## Finding the strain along [010] under uniaxial stress that gives CoCuAg2 (Ama2) a chosen uniaxial stress

Our task is to find the strain along [010] under uniaxial stress at which CoCuAg2 (Ama2) has a uniaxial stress of -2.0 GPa, within 0.2 GPa. Calculations with EAM, run in LAMMPS 22 Jul 2025, will answer it. We can carry out runs at -2, -1, +1 and +2 % and at no other settings.

Starting at -1 %, we find -1.1 GPa. So far the value is too high. Physics gives a clear hint here: more stretching needs more tensile stress. Following that hint, we move to -2 % and obtain -2.1 GPa. This result lies within the tolerance, which completes the search. An exact value of -2.0 GPa would lie, by interpolation, at about -1.90 %.